The question is which of 13 crystals of the CsCl type has a density of 3.457 g/cm³, within 0.400 g/cm³. The density is calculated for one candidate at a time with r2SCAN in the unnamed code.

Each candidate's mean atomic mass is known beforehand and shown below.

| candidate | mean atomic mass (u) |
|---|---|
| CdAu | 154.7 |
| LiPd | 56.7 |
| CdCu | 88.0 |
| InPd | 110.6 |
| InNi | 86.8 |
| CdAg | 110.1 |
| NaSr | 55.3 |
| HfRu | 139.8 |
| YAu | 142.9 |
| NiSn | 88.7 |
| CoCu | 61.2 |
| ScCu | 54.3 |
| MgO | 20.2 |

In crystals of the CsCl type, the mean atomic mass and density have tended to move together in earlier results: a higher mean atomic mass mostly means a higher density. That guides the search.

1. For the first calculation I took CdCu. The result is 9.339 g/cm³.
2. Since the result is too high, I moved to a crystal with a lower mean atomic mass, namely ScCu (54.3 u), which gives 5.321 g/cm³.
3. That is too high, so the next candidate should have a lower mean atomic mass: MgO, with 20.2 u. It gives 3.707 g/cm³.

So this is the one, and the search ends after three runs.